We search 9 point defects in crystals that contain oxygen for one whose change in volume per atom equals 4.11 % within 0.20 %. Each candidate requires a calculation with PBEsol, carried out in the unnamed plane-wave code. The table below lists the distance to the site's neighbours of every candidate, taken from earlier calculations.

```json
[
  {"candidate": "YCuO2", "crystal structure": "R-3m", "defect": "Ag-doped, cell of 28 atoms", "mean distance to neighbours (Å)": 2.02},
  {"candidate": "TiNiO3", "crystal structure": "R-3", "defect": "V-doped, cell of 40 atoms", "mean distance to neighbours (Å)": 1.93},
  {"candidate": "MgCdSn2O6", "crystal structure": "R3", "defect": "Nb-doped, cell of 40 atoms", "mean distance to neighbours (Å)": 2.02},
  {"candidate": "MgTiTa2O8", "crystal structure": "P2", "defect": "Ru-doped, cell of 24 atoms", "mean distance to neighbours (Å)": 1.95},
  {"candidate": "TaAlO4", "crystal structure": "C2/m", "defect": "P-doped, cell of 36 atoms", "mean distance to neighbours (Å)": 2.34},
  {"candidate": "Sr2RuSnO6", "crystal structure": "I4/m", "defect": "Pb-doped, cell of 40 atoms", "mean distance to neighbours (Å)": 2.21},
  {"candidate": "Li2FeCoO4", "crystal structure": "R-3m", "defect": "Cd-doped, cell of 32 atoms", "mean distance to neighbours (Å)": 2.21},
  {"candidate": "Sr2TaGaO6", "crystal structure": "I4/m", "defect": "N-doped, cell of 30 atoms", "mean distance to neighbours (Å)": 1.98},
  {"candidate": "MgZnO2", "crystal structure": "R-3m", "defect": "N-doped, cell of 28 atoms", "mean distance to neighbours (Å)": 2.11}
]
```

Among point defects in crystals that contain oxygen, a larger distance to the site's neighbours has mostly been found together with a larger change in volume per atom in earlier results. The search makes use of this. We begin with Pb-doped Sr2RuSnO6, which gives 2.04 %. Since the value lies below the target, P-doped TaAlO4 follows, with its larger distance to the site's neighbours of 2.34 Å. It yields 4.21 %. This crystal is therefore the one that was sought, and the search ends here.